**Selecting from crystals that contain sulfur by Young's modulus**

Among 12 crystals that contain sulfur, one with a Young's modulus of 58.7 GPa, within 2.0 GPa, is sought. The Young's modulus is obtained with MACE-MPA-0 in MACE 0.3.16, one candidate per run. The following values of the volume per atom come from earlier calculations on the candidates.

```
candidate     structure  volume per atom (Å³)
Tl2CuAgS4           I-4                 24.56
CdS            wurtzite                 26.32
Ga3CuP2S2         P-4m2                 20.09
Cu2HgSnSe3S          Cm                 24.59
Ge3Te2S          I4/mmm                 24.81
GaCd2AgSe2S2       Fmm2                 26.09
Li3NbS4           P-43m                 29.06
Al2GaInS6            Cm                 20.73
MgCu2GeSe2S2         C2                 21.50
Be2CdHgS4          P3m1                 20.10
ZrS           rock salt                 17.95
CaRhSO2          P4/mmm                 15.72
```

The candidates are crystals that contain sulfur. For such crystals that contain sulfur, earlier results link a larger volume per atom with a lower Young's modulus in most cases. The choice relies on this link. The first candidate is Ga3CuP2S2, with a Young's modulus of 86.2 GPa. The value exceeds the target, so the search moves to a larger volume per atom. Tl2CuAgS4, at 24.56 Å³, gives 38.7 GPa. Joining the two most recent results by a straight line indicates a volume per atom of about 22.68 Å³. Among those left, MgCu2GeSe2S2 (21.50 Å³) lies nearest and gives 58.1 GPa. With this result the target of 58.7 GPa is met, and the search stops after three runs.